The task is to find, among 8 crystals that contain sulfur, a crystal with a maximum zone-centre phonon frequency without LO shift of 307 cm⁻¹. The tolerance is 8 cm⁻¹. The calculations use PET-OMat-S in UPET, one candidate at a time.

The following table lists the mean nearest-neighbour distance of the candidates. Each value is taken from earlier calculations.

| candidate | structure | mean nearest-neighbour distance (Å) |
|---|---|---|
| GeSnTeS | R3m | 2.80 |
| Mg2ZnCdS4 | Pm | 2.43 |
| Mg2Cd2TeS3 | P3m1 | 2.56 |
| Cs2BaZrS4 | P-3m1 | 3.00 |
| HfMoS4 | Cmmm | 2.44 |
| BaSnS2 | R-3m | 3.06 |
| BaZn4Pb7S12 | Pm | 2.54 |
| Li2BeSnS4 | I-4 | 2.25 |

For crystals that contain sulfur, earlier results link mean nearest-neighbour distance and maximum zone-centre phonon frequency without LO shift. When the mean nearest-neighbour distance is larger, the maximum zone-centre phonon frequency without LO shift is mostly lower. This guides the search. The first crystal tried is Cs2BaZrS4. The result is 255 cm⁻¹. The value is too low. We therefore choose a crystal with a smaller mean nearest-neighbour distance. That crystal is GeSnTeS, with 2.80 Å. It gives 202 cm⁻¹. With GeSnTeS, the value moved the wrong way. The rule of thumb does not hold here. The mean nearest-neighbour distance alone does not decide the result. We continue. Since the result is too low, the next candidate has a smaller mean nearest-neighbour distance. It is BaZn4Pb7S12, whose mean nearest-neighbour distance is 2.54 Å. The calculation gives 302 cm⁻¹. This is within the tolerance of the target. This crystal is the one we were looking for.